At which biaxial strain in the (0001) plane does the minimum optical phonon frequency of ZrHf (WC type) reach 61 cm⁻¹? A deviation of 1 cm⁻¹ is allowed. The runs use PBEsol in SIESTA. The settings at which a calculation may be performed are restricted to -4.5, -3, -1.5 and 0 %.

The search begins at 0 %. There the value is 80 cm⁻¹. The first run used a setting at one end of the range. Its result was too high. Only settings on one side remain. The next run uses -1.5 %. It gives 75 cm⁻¹. The last two runs give a straight line. That line hits the target at roughly -5.7 %. So the next run is at -4.5 %. It yields 61 cm⁻¹. The value is close enough to the target. No further runs are needed.